## Finding a target ionisation energy in films that contain germanium

This search covers 10 films that contain germanium. The target is an ionisation energy of 6.70 eV, within 0.10 eV, and each candidate gets its own r2SCAN+D3(BJ) run in the unnamed code.

Here is the mean nearest-neighbour distance of each candidate, taken from earlier calculations.

| candidate | crystal structure | film | mean nearest-neighbour distance (Å) |
|---|---|---|---|
| ThGeO4(100) | I4_1/amd | 10.9 Å | 1.847 |
| Zn2GeSnAs4(100) | I-4 | 5.7 Å | 2.430 |
| SiGeO4(010) | Cmmm | 15.3 Å | 1.790 |
| MgGeN2(11-20) | P3m1 | 6.5 Å | 1.841 |
| Ag2GeTeS2(010) | Imm2 | 11.9 Å | 2.364 |
| Ag2HgGeSe4(100) | I-42m | 11.8 Å | 2.442 |
| GeO2(10-11) | P3_121 | 6.9 Å | 1.708 |
| SiGeSnN4(100) | P2_1/m | 14.2 Å | 1.795 |
| Ga2SiGeO7(010) | Cm | 4.1 Å | 1.760 |
| ZnGeO3(10-11) | R-3 | 4.1 Å | 1.880 |

We use a trend from earlier results for films that contain germanium: where the mean nearest-neighbour distance is larger, the ionisation energy is mostly lower.

The first candidate is Ag2GeTeS2(010). Its ionisation energy comes out as 5.11 eV. This is too low, so we pick a crystal with a smaller mean nearest-neighbour distance: ZnGeO3(10-11), at 1.880 Å. It gives 6.76 eV. The result meets the target of 6.70 eV, so this is our crystal.